A search over crystals of space group Pnnm for a set formation energy

Exercise: which of 8 crystals of space group Pnnm has a formation energy of -0.811 eV/atom, within 0.060 eV/atom? The formation energy is calculated with PET-OMat-S+D3(BJ) in UPET, one candidate at a time. Each candidate's volume per atom is known from earlier calculations and is shown in the table.

| candidate | volume per atom (Å³) |
|---|---|
| OsSe2 | 18.47 |
| CaI2 | 39.83 |
| FeSe2 | 16.05 |
| GaTeCl | 28.47 |
| In4Se3 | 27.49 |
| RuSe2 | 18.15 |
| FeS2 | 13.17 |
| CaBr2 | 32.04 |

What do earlier results tell us? For crystals of space group Pnnm, the formation energy is mostly lower when the volume per atom is larger. We pick candidates with this in mind.

For CaBr2, the first candidate, we get -2.330 eV/atom. We are too low. A crystal with a smaller volume per atom should help. FeS2 has 13.17 Å³ and gives -0.754 eV/atom. This matches the target of -0.811 eV/atom, so this crystal is the answer.